Target for this search: an elastic constant C44 of 18.32 GPa, within 2.00 GPa, among 12 crystals of four elements. The candidates are calculated one by one with PET-MAD-S 1.6 in UPET. Earlier calculations provide the volume per atom for every candidate, as given in the following table.

```json
[
  {"candidate": "MgCdHgS3 (P3m1)", "volume per atom (Å³)": 24.743},
  {"candidate": "Y3GaCdS7 (P6_3)", "volume per atom (Å³)": 21.367},
  {"candidate": "K2ZrWS6 (P4/mmm)", "volume per atom (Å³)": 23.303},
  {"candidate": "Cs2SnPbCl6 (P4/mmm)", "volume per atom (Å³)": 35.542},
  {"candidate": "KHfPBr2 (P-6m2)", "volume per atom (Å³)": 30.795},
  {"candidate": "NaSr2CBr (P4mm)", "volume per atom (Å³)": 29.603},
  {"candidate": "HfTi3P3C (R3m)", "volume per atom (Å³)": 14.612},
  {"candidate": "BeCuSn2As4 (I-4)", "volume per atom (Å³)": 23.029},
  {"candidate": "Cd6TeSe3S2 (P3m1)", "volume per atom (Å³)": 28.572},
  {"candidate": "Cd5Hg3SeS7 (P3m1)", "volume per atom (Å³)": 26.070},
  {"candidate": "Sr2Ag2SbAs (P-6m2)", "volume per atom (Å³)": 26.759},
  {"candidate": "ScAl2Ga3N6 (P3m1)", "volume per atom (Å³)": 11.538}
]
```

Earlier results for crystals of four elements show that those with a larger volume per atom mostly have a lower elastic constant C44. This trend guides the choice of candidates here.

The search began with HfTi3P3C. Its elastic constant C44 came out as 135.38 GPa. Too high. Following the rule of thumb, Cs2SnPbCl6 was chosen next for its larger volume per atom of 35.542 Å³, and it gave 5.59 GPa. The straight line through the two latest results met the target at a volume per atom of about 33.489 Å³, and KHfPBr2, at 30.795 Å³, was the nearest candidate left. It gave 19.60 GPa. This identifies the crystal in question, and no further candidates were examined.